A search was made for the pressure at which the lattice parameter a of HfTiSe4 (P-4m2) equals 4.46 Å to within 0.01 Å, using PBE as implemented in CP2K. Only the settings 0, 2, 4 and 6 GPa can be examined, as the runs are restricted to these values.

Starting at 0 GPa, the calculation gives 4.55 Å. Because pressure usually shortens the lattice parameters, a result that is too high points to the side of the range where 4 GPa lies, and the run at that setting gave 4.49 Å. From the last two runs, a linear estimate puts the target at roughly 6.0 GPa. The closest setting that can be used is 6 GPa, where the value is 4.46 Å. This is close enough to the target of 4.46 Å, and the search ended after three runs.